At which biaxial strain in the (0001) plane does the strain normal to the plane of InGaZnO4 (R3m) come to −0.9 %, within 0.2 %? Calculations with PBEsol in the unnamed code answer the question. Runs exist only at the following settings: -2, -1, +1 and +2 %.

At +2 %, the first calculation yields −2.0 %. The current value is too low, and a crystal that is stretched in a plane usually gets thinner across it. The search therefore continues with +1 %, where it finds −1.0 %. This value falls within the tolerance of the target, so the search ends here after two runs.